# Ni3PtSi4 (Pm): adjusting biaxial strain in the (001) plane to reach a chosen volume per atom

This search fixes the biaxial strain in the (001) plane for which Ni3PtSi4 (Pm) reaches a volume per atom of 12.43 Å³, give or take 0.01 Å³. Calculations: PBEsol, VASP. The setup allows runs at -1.5, -1, -0.5 and 0 % and at no other settings.

The run at -0.5 % gives 12.55 Å³. The value so far is too high. Since stretching a crystal usually gives it more volume, the next run moves to -1 %, which gives 12.49 Å³.

The linear estimate from the last two runs points to -1.50 %. We run at -1.5 %, the closest setting we have, and get 12.43 Å³. That lies close enough to 12.43 Å³, and the search ends after three runs.